**Search for the share of Sn replaced by Pb that gives Si4Ge3Sn4C5 (Pm) a target bulk modulus**

The search concerns Si4Ge3Sn4C5 (Pm): which share of Sn replaced by Pb gives a bulk modulus of 80 GPa, within 1 GPa? It is carried out with MACE-MPA-0 in MACE. Runs are restricted to the settings 25, 50, 75 and 100 %.

The first run is made at 100 %. Result: 63 GPa. An extreme setting was used first and produced a result below the target. Only one side of the range is left to search. 50 % gave 80 GPa. The target of 80 GPa is met within the tolerance. The search is complete after two runs.